The aim is to find which of 11 crystals that contain gallium has a minimum direct gap of 2.226 eV, to within 0.090 eV. The minimum direct gap is calculated for one candidate at a time with SCAN in VASP. These calculations start from structures that had already been relaxed with PBEsol. Each candidate's mean atomic mass is available beforehand and is given in the table.

| candidate | mean atomic mass (u) |
|---|---|
| NbGaO4 (P2_1/c) | 38 |
| GaIn3N4 (P6_3mc) | 59 |
| AlGa3Sb4 (R3m) | 90 |
| Al3GaSb2As2 (Cmm2) | 68 |
| YScGaN3 (P3m1) | 41 |
| Al2Ga3Sb4As (Cm) | 83 |
| GaIn3AsP3 (Pmm2) | 73 |
| GaIn3O6 (R3) | 51 |
| Al2GaInS6 (R3) | 43 |
| Ga2TeS2 (I4_1md) | 66 |
| GaIn3N4 (R-3m) | 59 |

The choice is guided by earlier results for crystals that contain gallium: in these, the minimum direct gap is mostly smaller where the mean atomic mass is higher.

1. First, Al3GaSb2As2 is calculated: 0.721 eV.
2. Too low, so YScGaN3 is chosen next for its lower mean atomic mass of 41 u. Its result is 2.228 eV.

This crystal is therefore the one that was looked for, and no further candidates need checking.